To find the biaxial strain in the (001) plane at which the volume per atom of CoNiIr2Si4 (Pm) comes to 13.34 Å³ (within 0.01 Å³), I ran PBE calculations in VASP 6.6.1. As for the grid, it covers -1.5, -1, -0.5 and 0 % and nothing in between, since no other settings could be run.

The first run, at -1 %, gives 13.27 Å³. The value so far is too low. Since stretching a crystal usually gives it more volume, the next setting to try is 0 %, which gave 13.42 Å³. From a linear estimate through the last two runs, the target should be near -0.53 %. The closest available setting, -0.5 %, gives 13.34 Å³. That is within tolerance of the target, so the search stops here.